The question is at which biaxial strain in the (0001) plane the density of CdS (wurtzite) reaches 4.725 g/cm³, within 0.009 g/cm³. We answer it with PBEsol calculations in VASP. The runs can only be carried out at the following settings: -1.2, 0, +1.2 and +2.4 %.

At 0 %, the first calculation gives 4.833 g/cm³.

Known from physics: stretching a crystal usually lowers its density. With the current value too high, the search moves to +1.2 % and obtains 4.775 g/cm³.

A straight line through the two latest points gives about +2.2 %. We run the nearest available setting, +2.4 %, and get 4.720 g/cm³.

This lies within the tolerance around the target of 4.725 g/cm³, so the search ends after three runs.